Searching crystals that contain lutetium for a target maximum zone-centre phonon frequency without LO shift

This section searches 15 crystals that contain lutetium for one whose maximum zone-centre phonon frequency without LO shift is 720.9 cm⁻¹, within 40.0 cm⁻¹. Each candidate is calculated in turn with SevenNet-0 in SevenNet. Earlier calculations give the following bulk modulus for each of the candidates.

| candidate | structure | bulk modulus (GPa) |
|---|---|---|
| Lu3Si5N9O | Pbcm | 176.44 |
| La2LuYO6 | Pm | 81.80 |
| Lu3PbS4 | Pm-3m | 70.59 |
| LaLuAl2O6 | P-3m1 | 160.58 |
| La2LuScO6 | Pm | 132.84 |
| BaNa3LuSe4 | P-43m | 23.79 |
| Ca2LuRuO6 | C2/m | 145.33 |
| LuScAlInO6 | R3 | 131.29 |
| LuAgF4 | R-3m | 70.51 |
| LuMn2AlAs | I4mm | 91.95 |
| LuAl2GaO6 | R3 | 180.35 |
| LaLu2BiO6 | P-3m1 | 136.39 |
| LuGaIn2 | P4/mmm | 53.27 |
| LuGa2Ni2C | I4/mmm | 132.53 |
| CsLuC2O6 | C2/c | 38.00 |

Among crystals that contain lutetium, a higher bulk modulus has mostly gone with a higher maximum zone-centre phonon frequency without LO shift in earlier results, and the search uses this as a guide. Starting with LaLuAl2O6, the calculation gives 854.5 cm⁻¹. The result lies above the target. The next candidate therefore has a lower bulk modulus: Ca2LuRuO6, at 145.33 GPa, which gives 708.9 cm⁻¹. This matches the target of 720.9 cm⁻¹, so the search stops with this crystal.